**A target maximum zone-centre phonon frequency without LO shift among crystals that contain molybdenum**

The aim is to find, among 11 crystals that contain molybdenum, one with a maximum zone-centre phonon frequency without LO shift of 284 cm⁻¹ to within 10 cm⁻¹. Each candidate was calculated in turn with PBE in CP2K.

For all candidates the mean atomic mass is already available:

| candidate | structure | mean atomic mass (u) |
|---|---|---|
| Ta2ZnMo | Heusler | 131 |
| W2MoN3 | P-6m2 | 84 |
| TaNbMo2 | Pmmm | 116 |
| PtIrWMo | Pmm2 | 167 |
| OsMo3 | Pm-3n | 120 |
| PtMo3 | Cu3Au type | 121 |
| AlMoN2 | P4/mmm | 38 |
| HfMoS5 | I4mm | 62 |
| NbMo2 | Fmmm | 95 |
| TiMoSi2 | Pmmm | 50 |
| Cd2WMoO8 | P2 | 53 |

Among earlier results for crystals that contain molybdenum, those with a higher mean atomic mass mostly have a lower maximum zone-centre phonon frequency without LO shift, which guides the choice here.

The first candidate is Ta2ZnMo, with a maximum zone-centre phonon frequency without LO shift of 201 cm⁻¹. The value is too low, so the next candidate, OsMo3, has a lower mean atomic mass (120 u). It yields 277 cm⁻¹. This meets the target of 284 cm⁻¹, so it is the crystal in question.